Target: a distance to the site's neighbours of 2.315 Å for RuO2 (rutile), within 0.020 Å. Setting: share of O replaced by Cl. Method: PET-OMat-S in UPET. The available settings are limited to 0, 6.25, 12.5 and 25 %.

Run one is at 25 % and comes out at 2.376 Å. Run one used an extreme setting, and its value was too high. That leaves settings on one side only, and 6.25 % comes next, giving 2.234 Å. By a linear estimate from the last two points, the target sits at about 16.9 %. The run at 12.5 %, the closest available, gives 2.305 Å. Close enough to 2.315 Å, so no further runs are needed.

Here are all the runs from above, in the order they were carried out.

| share replaced (%) | mean distance to neighbours (Å) |
|---|---|
| 25 | 2.376 |
| 6.25 | 2.234 |
| 12.5 | 2.305 |